Which of 13 crystals that contain boron has a minimum direct gap of 2.75 eV, within 0.20 eV? The minimum direct gap is calculated for one candidate at a time with AM05 in SIESTA 5.4.2. The structures used here are those obtained from an earlier relaxation with PBEsol.

Each candidate is listed below together with its known mean atomic mass.

| candidate | structure | mean atomic mass (u) |
|---|---|---|
| B3AsN2 | I-4m2 | 23 |
| BP | wurtzite | 21 |
| Na2BH4ClO4 | P4/nmm | 13 |
| Ga2BP3 | I-4m2 | 41 |
| B3Sb2P | P3m1 | 51 |
| Al2BSb2As | I-4m2 | 64 |
| Al2BP3 | I-4m2 | 26 |
| Al2BN3 | P3m1 | 18 |
| In2BP3 | I-4m2 | 56 |
| AlGaB2N4 | P3m1 | 22 |
| Al5BN6 | P3m1 | 19 |
| GaIn2BAs4 | I-4 | 76 |
| Ba2CaB2O6 | C2/m | 39 |

Among crystals that contain boron, a higher mean atomic mass has in earlier results mostly gone together with a smaller minimum direct gap. The search makes use of this tendency.

The search starts with Al2BN3, and the result is 4.63 eV. Since the value exceeds the target, the next candidate has a higher mean atomic mass. This is Ga2BP3 (41 u), which yields 0.61 eV. Drawing a straight line through the last two points gives a mean atomic mass of approximately 29 u. Among the candidates not yet calculated, Al2BP3 (26 u) is nearest, and it gives 0.94 eV. Being too low, the last result points to a lower mean atomic mass. Al5BN6, with 19 u, is calculated next and gives 3.59 eV. From the last two results, a straight line indicates a mean atomic mass of roughly 21 u. BP, whose mean atomic mass of 21 u is nearest among those left, gives 2.68 eV. This is the crystal that was sought, and the search ends here.